# Adjustment of biaxial strain in the (100) plane toward a set density for Ba2YCu3O8 (P4/mmm)

The target was a density of 6.379 g/cm³ for Ba2YCu3O8 (P4/mmm), within 0.008 g/cm³, reached by varying the biaxial strain in the (100) plane. The calculations used PET-OMat-S in UPET 0.3.1. Runs were possible only at -0.75, 0, +0.75 and +1.5 %.

The first run, at 0 %, gave 6.329 g/cm³.

The value so far was too low. Since stretching a crystal usually lowers its density, the next run used -0.75 %, which gave 6.379 g/cm³. That met the target of 6.379 g/cm³ within the tolerance, which closed the search.